# Matching a wanted volume per atom within crystals that contain fluorine

We look for a crystal with a volume per atom of 24.096 Å³, give or take 0.500 Å³, among 11 crystals that contain fluorine. Each candidate is calculated in turn with PBEsol in VASP. The table below lists the mean atomic mass of each candidate, which is already known.

```
candidate   structure  mean atomic mass (u)
Ba2Zr2N3F3      P-4m2                  55.6
Ti2NClF2         Pmmm                  30.5
BaAgTeF        P4/nmm                  97.9
LiAgF            C2/m                  44.6
Sr3PbF8          C2/m                  51.8
K4HF3          P4/mmm                  26.8
CaPdF6            R-3                  32.6
AlCuF4           Cmmm                  27.8
La2CF            R-3m                  77.2
CdF2           P6_222                  50.1
CaMg3F8         Pm-3m                  22.1
```

For crystals that contain fluorine, earlier calculations show that the volume per atom is mostly larger where the mean atomic mass is higher. We made use of this trend when choosing candidates. For La2CF, the first candidate, the calculated volume per atom is 18.890 Å³. Since the value is too low, the next choice is BaAgTeF, with a higher mean atomic mass of 97.9 u. Its result is 23.812 Å³. This crystal therefore meets the requirement, which completes the search after two runs.